### Strain along [0001] under uniaxial stress required for a given volume per atom of GePb2C (R3m)

Calculations with PET-OMat-S in UPET 0.3.1 determine which strain along [0001] under uniaxial stress brings the volume per atom of GePb2C (R3m) to 26.181 Å³, within 0.007 Å³. Runs are possible only at the following settings: -1.5, -0.75, 0, +0.75 and +1.5 %.

At 0 %, the first calculation yields 26.122 Å³. So far the result is too low. It is known that stretching a crystal usually gives it more volume. The next setting is therefore +0.75 %, and it yields 26.169 Å³. Continuing in the same direction, the next run is at +1.5 %. It gives 26.203 Å³. No available setting meets the target. The neighbouring settings +0.75 % and +1.5 % give results on either side of 26.181 Å³, both outside the tolerance. Closest is +0.75 %, with 26.169 Å³. Linear interpolation between the two places the target at about +1.01 %.

The following table records each run in the sequence in which it was performed.

```
strain (%)	volume per atom (Å³)
0	26.122
0.75	26.169
1.5	26.203
```